The task: find the strain along [001] under uniaxial stress that gives FeCu2GeS4 (I-42m) a transverse strain of 0.67 %, within 0.07 %. We calculate with SevenNet-0 in SevenNet 0.13.0. Only a fixed set of settings is available: -1.6, -0.8, +0.8 and +1.6 %.

We begin with +1.6 %. This gives -0.66 %.

Physics points the way here: a crystal that is stretched in one direction usually shrinks across it. With the value too low, we pick -0.8 %. The result is 0.33 %.

Fit a straight line to the last two points. It predicts the target at about -1.62 %. At -1.6 %, the nearest setting, we obtain 0.66 %.

This meets the target of 0.67 %. The search ends.